Search over strain along [001] under uniaxial stress for a chosen volume per atom of Ba2LaNbO6 (C2/m)

At which strain along [001] under uniaxial stress does the volume per atom of Ba2LaNbO6 (C2/m) reach 16.676 Å³, within 0.010 Å³? I answer this with PBE calculations in Quantum ESPRESSO 7.5. The available settings are -1.5, 0, +1.5 and +3 %. I cannot run the calculation at any other value.

The first run, at +1.5 %, gives 16.585 Å³. The value so far is too low. Since stretching a crystal usually gives it more volume, I moved to +3 %, which gave 16.678 Å³. That is within the tolerance, so the search stops here. If I interpolate between the runs, exactly 16.676 Å³ corresponds to roughly +2.97 %.